Among 10 crystals that contain scandium, we seek one whose effective electron mass equals 0.27 mₑ within 0.02 mₑ, evaluating the candidates one after another with rev-vdW-DF2 in CP2K. The crystal structures used here had been relaxed beforehand with a different method, PBEsol. The band gap of each candidate is known from earlier calculations and is listed in the following table.

| candidate | structure | band gap (eV) |
|---|---|---|
| YSc2InN4 | P2/m | 0.8 |
| YSc2Al2N5 | Immm | 0.5 |
| Sc3In2N5 | C2/m | 1.2 |
| Y2ScAlGa4N8 | C2/m | 1.3 |
| ScAlP2 | P3m1 | 1.6 |
| Sc4InN5 | I4/m | 1.0 |
| YSc2AlN4 | P1 | 0.4 |
| Sc2AlGa2N5 | R3m | 0.7 |
| YScAlN3 | P3m1 | 2.2 |
| YScNb2O8 | P2 | 3.3 |

The choice of candidates was guided by earlier results for crystals that contain scandium, in which a larger band gap mostly came with a larger effective electron mass. The first candidate is YSc2Al2N5, whose effective electron mass comes out as 0.32 mₑ. The value exceeds the target, so the next candidate has a smaller band gap. This is YSc2AlN4, with 0.4 eV, and it gives 0.27 mₑ. Its value matches the target of 0.27 mₑ within the tolerance, so this crystal is the one the search was looking for.